# Locating a target density among crystals of space group Im-3m

To find a crystal among 11 crystals of space group Im-3m whose density is 4.53 g/cm³, within 0.40 g/cm³, we run PBE calculations in VASP for one candidate at a time.

The following table gives the known mean atomic mass for every candidate.

```
candidate  mean atomic mass (u)
SnO3                      41.68
Si3S2                     29.68
Mg7Te                     37.22
P4C                       27.18
Hf4Ta                    178.98
Al4Ag                     43.16
PtSb4                    136.42
CdF3                      42.35
Mo3H                      72.21
CaB3F4                    18.56
La3Ir5                   172.23
```

Earlier results help here. Among crystals of space group Im-3m, those whose mean atomic mass is higher mostly have a density that is higher, and this guides the choice. A first calculation for Mg7Te yields a density of 2.57 g/cm³. This is too low, so we turn to a crystal with a higher mean atomic mass: Mo3H, with 72.21 u. It gives 8.03 g/cm³. The last two results, taken along a straight line, point to a mean atomic mass of about 49.78 u. Among those left, Al4Ag with 43.16 u is nearest, and it gives 3.40 g/cm³. Here the search comes to an end without success. According to the guiding rule and the values computed so far, the wanted crystal should have a mean atomic mass from 43.16 u to 72.21 u, but no untried candidate lies in that range. The nearest result was that of Al4Ag, 3.40 g/cm³.